The task is to find, among 10 crystals of space group Cmcm, a crystal whose bulk modulus is 38.9 GPa within 3.0 GPa. Each candidate is computed in turn with PET-OMat-S+D3(BJ) in UPET. For each candidate, the volume per atom from earlier calculations is listed here.

\begin{tabular}{lr}
\hline
candidate & volume per atom (Å³) \\
\hline
BaSe3 & 33.0 \\
YScInN3 & 12.8 \\
WMo3S8 & 17.5 \\
SrBiIO2 & 22.7 \\
MgVO3 & 14.2 \\
NbCrO4 & 12.9 \\
SrBiBrO2 & 21.0 \\
CrSbO4 & 12.5 \\
SrBiClO2 & 20.0 \\
CrAsO4 & 11.5 \\
\hline
\end{tabular}

Since earlier results for crystals of space group Cmcm show that a larger volume per atom mostly comes with a lower bulk modulus, the volume per atom serves as a guide.

The first candidate is SrBiBrO2, whose bulk modulus comes out as 44.6 GPa. To bring the result down, the search picks a crystal with a larger volume per atom: SrBiIO2 (22.7 Å³). It gives 40.3 GPa. With this crystal the search ends after two runs.